Our aim was to tune the share of In replaced by Ga until the lattice parameter a of LaInPt (P-62m) came within 0.0200 Å of 7.5505 Å. All runs were done in VASP 6.6.1 with r2SCAN. The runs were limited to 0, 33.3, 66.7 and 100 %, so no other settings were available to us.

The first run, at 0 %, gives 7.7273 Å. The value from the first run, at the extreme setting, was too high. With only one direction left to go, we moved on to 33.3 %. This run gave 7.6719 Å. Since the last step helped but did not reach the target, we continued to 100 %, which gives 7.3428 Å. The linear estimate from the last two runs is about 58 %. We used 66.7 %, the nearest available setting, which gives 7.5407 Å. That is within the tolerance, so the search stops here.